At which pressure does the mean nearest-neighbour distance of BaLa2TiO6 (R32) reach 2.115 Å, within 0.001 Å? We answer this with calculations using PW91 in SIESTA 5.4.2. Only the following settings can be used in a run: 0, 2, 4 and 8 GPa.

The first run, at 0 GPa, gives 2.122 Å. At this point the result is too high. It is known that pressure usually brings the atoms closer together. Applying this, the next setting is 4 GPa, and the run gives 2.109 Å.

A straight line through the last two runs reaches the target at about 2.2 GPa. The nearest available setting is 2 GPa, and it gives 2.115 Å. No further runs are needed, because this value is within the tolerance. In total, the search took three runs.